Finding the share of O replaced by Cl at which Al2Ga2SnO8 (C2/m) reaches a given maximum gap near the Fermi level

Using the unnamed code and r2SCAN, we sought the share of O replaced by Cl at which the maximum gap near the Fermi level of Al2Ga2SnO8 (C2/m) comes to 2.809 eV, with a tolerance of 0.040 eV. Runs are available only at 0, 2.5, 4.17 and 6.25 %.

The first run, at 4.17 %, gives 3.247 eV.

The value is too high. With only one point, the direction is unclear, so we try 6.25 %, which gives 2.831 eV. The target, 2.809 eV, is met within tolerance, and the search ends.